Searching films that contain ruthenium for a target work function

The aim is to find, among 13 films that contain ruthenium, one with a work function of 6.332 eV, within 0.030 eV. Candidates are calculated one by one with PBEsol in GPAW.

Earlier calculations give the mean nearest-neighbour distance of each candidate:

| candidate | crystal structure | film | mean nearest-neighbour distance (Å) |
|---|---|---|---|
| TiRu(110) | CsCl type | 8.6 Å | 2.578 |
| Zr3Ru2MoSi3(010) | Amm2 | 11.8 Å | 2.549 |
| RuSi(001) | P2_13 | 4.7 Å | 2.386 |
| NiRu3(110) | Pmmm | 8.6 Å | 2.539 |
| AlRu2Mo(110) | Heusler | 6.4 Å | 2.559 |
| PtRu2(001) | Immm | 8.2 Å | 2.590 |
| Al4Co3Ru(110) | P4/mmm | 10.1 Å | 2.441 |
| RhRu(11-20) | WC type | 6.7 Å | 2.569 |
| Al2Ru(001) | Fddd | 6.6 Å | 2.572 |
| TiRuO4(110) | I4_1md | 6.9 Å | 1.863 |
| AlCuRu2(100) | Pmn2_1 | 4.3 Å | 2.488 |
| HfRu(110) | CsCl type | 6.8 Å | 2.726 |
| Al4RuOs(110) | C2/m | 11.8 Å | 2.550 |

The choice draws on earlier results for films that contain ruthenium: there, a larger mean nearest-neighbour distance usually comes with a smaller work function.

1. Candidate one is NiRu3(110), at 5.212 eV.
2. A smaller mean nearest-neighbour distance should raise the result, so RuSi(001) (2.386 Å) follows and gives 4.708 eV.
3. The value of RuSi(001) went the wrong way, so the mean nearest-neighbour distance does not settle the result on its own. The search continues. A smaller mean nearest-neighbour distance should raise the result, so TiRuO4(110) (1.863 Å) follows and gives 6.319 eV.

This crystal is the one sought, and the search ends.